Target: a lattice parameter a of 6.1157 Å for LuNiSb (half-Heusler), within 0.0070 Å. Setting varied: pressure. Each run is calculated with PBEsol in VASP 6.6.1. Calculations can be performed at 0, 2, 4 and 8 GPa only.

A first calculation at 0 GPa gives 6.1839 Å. 2 GPa is chosen next because the value is too high and pressure usually shortens the lattice parameters. The calculation returns 6.1471 Å. Drawing a straight line through the last two results puts the target near 3.7 GPa. The next run uses 4 GPa and gives 6.1133 Å. This value is close enough to the target, and the search stops here.

Each run mentioned so far is listed below, ordered by the time it was made.

| pressure (GPa) | a (Å) |
|---|---|
| 0 | 6.1839 |
| 2 | 6.1471 |
| 4 | 6.1133 |